The change in volume per atom of InBSb2 (P3m1) is to be brought to -5.1 %, within 0.6 %, by adjusting the pressure. All runs use PBEsol in SIESTA. The runs were restricted to 1.5, 3, 4.5 and 6 GPa, and no other settings can be evaluated.

At 1.5 GPa, the initial calculation yields -2.6 %.

An extreme setting was used for the first run, and the resulting value exceeded the target. The remaining settings all lie on one side of it. Of these, 3 GPa came next and gave -5.0 %.

The value is sufficiently close to the target of -5.1 %, and the search is complete after two runs.